### A search of crystals of three elements for a given formation energy

Task: find which of 15 crystals of three elements has a formation energy of -1.32 eV/atom, within 0.06 eV/atom. Formation energy is calculated one candidate at a time with PBEsol in VASP 6.6.1.

The candidates, with their known mean atomic mass:

| candidate | mean atomic mass (u) |
|---|---|
| Fe3Ni3Pt2 (P4mm) | 92 |
| AuSiAs (half-Heusler) | 100 |
| Rb4RuS4 (P-43m) | 63 |
| Zn3CuO4 (P3m1) | 40 |
| NiPtRh2 (P3m1) | 115 |
| ZrWN (P4/nmm) | 96 |
| ScNiPt4 (Cmmm) | 147 |
| TiNb3N4 (R-3m) | 48 |
| Sr4Sb2O (I4/mmm) | 87 |
| Zr2CN4 (P-3m1) | 36 |
| Sc3AuRh2 (P-3m1) | 90 |
| HfVNi4 (Pmmn) | 77 |
| CrBeN2 (P6_3/mmc) | 22 |
| Ge2CO6 (C222) | 28 |
| TaVC2 (R-3m) | 64 |

For crystals of three elements, earlier results link a higher mean atomic mass to a higher formation energy in most cases. This trend guides which candidate comes next.

First run: Fe3Ni3Pt2, giving -0.12 eV/atom. The result is above target. Next is Ge2CO6, with a lower mean atomic mass of 28 u, giving -1.34 eV/atom. That meets the target within the tolerance. This crystal is the one sought, and the search ends here.